# A target minimum direct gap among crystals of space group Cc

Among 14 crystals of space group Cc, which reaches a minimum direct gap of 1.2 eV to within 0.1 eV? Calculations with VASP at the PBEsol level, one crystal at a time, decide it. Each candidate with its known mean atomic mass:

```
candidate  mean atomic mass (u)
GaAgTeSe                     96
TiSiN2O                      24
ScAgSeS                      66
AlGaSbN3                     43
SiCO4                        17
AlInAsP                      62
Si5GeP8                      33
HfSiN2O                      50
Al2S3                        30
ZnInSiN3                     42
Ti2N2O                       28
InSbSe3                      95
YSbSe3                       90
ZrSiN2O                      33
```

The choice is guided by earlier results for crystals of space group Cc: where the mean atomic mass is higher, the minimum direct gap is mostly smaller.

The search begins with Al2S3, at 2.9 eV. Since the value is too high, we pick AlInAsP with its higher mean atomic mass (62 u) and obtain 1.2 eV. That is within tolerance. This crystal is the one looked for, and the search ends.